The aim is to find the share of As replaced by Sb at which Ga2In2As3P (C2) has a formation energy of -0.28 eV/atom, to within 0.01 eV/atom. The runs use PET-MAD-S 1.6+D3(BJ) in UPET 0.3.1. The choice is limited to 0, 33.3, 66.7 and 100 %. Settings in between can't be run.

The first run, at 33.3 %, gives -0.34 eV/atom.

That falls short of the target. A second run at 66.7 % should show the direction, and it gives -0.28 eV/atom. That matches -0.28 eV/atom within the tolerance, so no more runs are needed.